### A screen of crystals of the Cu3Au type by Young's modulus

The target is a Young's modulus of 150 GPa, within 20 GPa. There are 13 crystals of the Cu3Au type to choose from. Candidates are calculated one by one, using PBE in GPAW.

For each candidate, the volume per atom has already been calculated. The values are collected below.

| candidate | volume per atom (Å³) |
|---|---|
| ScSi3 | 15.613 |
| SrGa3 | 23.293 |
| ScAl3 | 17.304 |
| CuRh3 | 13.782 |
| LuTl3 | 26.617 |
| YSn3 | 26.203 |
| TaIr3 | 15.061 |
| GaFe3 | 12.350 |
| AlPt3 | 15.063 |
| TiPt3 | 15.380 |
| InCd3 | 23.605 |
| PtRu3 | 14.159 |
| FeNi3 | 11.144 |

Earlier results cover crystals of the Cu3Au type. In them, the Young's modulus is mostly lower where the volume per atom is larger. This helps decide which candidate to try.

Start with LuTl3. The calculation gives 35 GPa.

That is too low. So the next crystal should have a smaller volume per atom. The choice is SrGa3, with a volume per atom of 23.293 Å³. It gives 65 GPa.

Use a straight line through the two latest results. It suggests a volume per atom of about 13.875 Å³. The nearest candidate left is CuRh3, at 13.782 Å³. It gives 241 GPa.

Draw a straight line through the last two results. It reaches the target near a volume per atom of 18.700 Å³. The closest remaining candidate is ScAl3, with 17.304 Å³. Its result is 162 GPa.

This is the crystal we were looking for.